**Tuning the lattice parameter b of GaIn2As2P (Immm) by pressure**

We want the pressure at which GaIn2As2P (Immm) has a lattice parameter b of 5.47 Å, with a tolerance of 0.01 Å. Each run is an LDA calculation in SIESTA 5.4.2. Runs can be done at 0, 1, 2 and 4 GPa, and at no other setting.

We start at 0 GPa. The result is 5.52 Å. The next run uses 1 GPa and gives 5.49 Å. This choice follows from two facts: the value so far is too high, and pressure usually shortens the lattice parameters. The linear estimate from the last two runs is about 1.7 GPa. At 2 GPa, the nearest available setting, the result is 5.47 Å. No further runs are needed, because this value is within the tolerance. In total, the search took three runs.